### Steering the change in volume per atom of La2O3 (P-3m1) with the pressure

At what pressure does the change in volume per atom of La2O3 (P-3m1) reach −4.6 %, within 0.2 %? Calculations with vdW-DF-cx in SIESTA 5.4.2 answer the question. Runs were possible at a fixed set of values, namely 2, 4, 6 and 8 GPa.

The first run, at 2 GPa, gives −1.6 %. The first run sat at one end of the range of settings, and its result came out too high. That leaves settings on one side only. The next run, at 4 GPa, gives −3.2 %. By a linear estimate, the target lies near 5.7 GPa. The next run uses the closest setting, 6 GPa. It returns −4.7 %. That counts as a match for −4.6 %. The search stops after three runs.